### Among crystals that contain arsenic: which crystal has the minimum direct gap we need

Here we search 11 crystals that contain arsenic for a minimum direct gap of 1.00 eV. The tolerance is 0.08 eV. We calculate one candidate after the other with r2SCAN in the unnamed plane-wave code. The geometry of each crystal was relaxed earlier, using PBEsol.

The mean atomic mass is already known for every candidate. Here it is:

```
candidate           mean atomic mass (u)
Cd2As2O7 (C2/m)                       44
RbKAs2F12 (P-1)                       31
Ga5AsP4 (R3m)                         55
LuAgAs4O12 (P-1)                      43
AlGa4As5 (R3m)                        68
Al5In2Sb4AsP2 (Cm)                    71
Ba2CdAs2 (Cmc2_1)                    107
AlGa5As3P3 (Cm)                       58
Ga4InAs5 (R3m)                        77
Ba2PbAs2 (Cmc2_1)                    126
GaAlAs2 (R3m)                         62
```

Earlier results for crystals that contain arsenic show that those with a higher mean atomic mass mostly have a smaller minimum direct gap. We use this to guide the choice. First candidate: GaAlAs2. Its minimum direct gap is 1.35 eV. We are above the target. So we look for a higher mean atomic mass. AlGa4As5, at 68 u, gives 1.15 eV. A linear estimate through the last two points gives a mean atomic mass of about 72 u. Among the remaining crystals, Al5In2Sb4AsP2 is nearest (71 u). We get 1.00 eV. This is the crystal we were looking for.